## Finding the share of Se replaced by S that gives ZrSe2 (single layer) a chosen band gap

Using PBEsol in GPAW, we look for the share of Se replaced by S that brings the band gap of ZrSe2 (single layer) to 1.005 eV, within 0.030 eV. The runs can only be made at the following settings: 0, 33.3, 66.7, 83.3 and 100 %.

At 33.3 %, the first run gives a value of 0.529 eV. The result lies too low. One point alone does not show the trend, so we add a run at 66.7 %, which yields 0.756 eV. The direction is right and the step too small. The next run, at 83.3 %, gives 0.891 eV. A linear estimate from the last two runs puts the target near 97 %. The nearest setting we can use is 100 %. It gives 1.026 eV. This is within the tolerance, so the search ends after four runs.